Finding the strain along [001] under uniaxial stress that gives BaF2 (fluorite) a set uniaxial stress

At which strain along [001] under uniaxial stress does BaF2 (fluorite) reach a uniaxial stress of −1.812 GPa, within 0.200 GPa? vdW-DF calculations in SIESTA answer this. The search is restricted to the settings -2.4, -1.2, +1.2 and +2.4 %.

The run at +1.2 % comes out at 0.911 GPa. Value too high. Since more stretching needs more tensile stress, next: −1.2 %, giving −0.947 GPa. A straight line through the last two runs reaches the target near −2.3 %. The nearest available setting, −2.4 %, gives −1.826 GPa. The target of −1.812 GPa is met within the tolerance, and the search stops here.